Among 8 films with (010) faces, the aim is to find one whose ionisation energy is 3.961 eV, within 0.100 eV. Each candidate is calculated in turn with PBE using CP2K 2026.2. The following values of band gap come from earlier calculations on the candidates.

<table>
<tr><th>candidate</th><th>crystal structure</th><th>film</th><th>band gap (eV)</th></tr>
<tr><td>Sc5InN6(010)</td><td>Cmmm</td><td>20.5 Å</td><td>0.374</td></tr>
<tr><td>SnO2(010)</td><td>Pbcn</td><td>8.7 Å</td><td>0.872</td></tr>
<tr><td>SiO2(010)</td><td>Cc</td><td>8.8 Å</td><td>1.647</td></tr>
<tr><td>AlAgTeSe(010)</td><td>Cc</td><td>8.8 Å</td><td>1.605</td></tr>
<tr><td>SiGeO4(010)</td><td>P2_12_12</td><td>7.0 Å</td><td>2.589</td></tr>
<tr><td>AlInCu2O4(010)</td><td>C2/m</td><td>6.2 Å</td><td>0.329</td></tr>
<tr><td>ScInN2(010)</td><td>Cmmm</td><td>11.5 Å</td><td>0.178</td></tr>
<tr><td>SnSiO4(010)</td><td>Cmmm</td><td>12.9 Å</td><td>1.167</td></tr>
</table>

Earlier results for films with (010) faces show that those with a larger band gap mostly have a higher ionisation energy. This guides the choice of the next candidate.

Starting with AlAgTeSe(010), the ionisation energy comes out at 5.323 eV. Too high, so SnSiO4(010) is tried next, with a smaller band gap of 1.167 eV. Its result is 7.565 eV. Contrary to the rule of thumb, SnSiO4(010) took the value further from the target. The band gap is evidently not the only factor, and the search goes on. Since the value is too high, the search turns to a smaller band gap, choosing ScInN2(010) (0.178 eV). It gives 3.864 eV. Since the value is within the tolerance, this crystal is the answer, and no further crystals need to be checked.